Among 12 crystals that contain phosphorus, a crystal with an effective hole mass of 0.797 mₑ, within 0.008 mₑ, was sought. The effective hole mass was calculated for one candidate at a time with GLLB-SC in GPAW 26.7.0. The structures used in these calculations had previously been relaxed with PBEsol.

The table below lists the band gap of each candidate as known from earlier calculations.

```
candidate          band gap (eV)
Mg3AsP (P3m1)               2.38
Mg2PI (R-3m)                2.56
Mg6P3BrCl2 (R32)            3.24
AlGa3AsP3 (Cm)              2.41
Ga3InP4 (P-43m)             2.11
Ca6AsPN2 (P4/mmm)           2.33
BP (zinc blende)            1.81
GaBSbP (P3m1)               1.05
BaZn2P2 (P-3m1)             1.19
Al3GaAs2P2 (Pm)             2.20
MgCdGe2P4 (I-4)             2.35
AlGaAsP (Pc)                2.04
```

For crystals that contain phosphorus, earlier results indicate that the effective hole mass tends to be larger when the band gap is larger. This was used to select the next candidate.

The search starts with AlGa3AsP3, which gives 0.241 mₑ. Too low. Moving to a larger band gap, the next candidate is Mg6P3BrCl2 (3.24 eV), which yields 0.795 mₑ. This crystal meets the criterion, and the search stops here.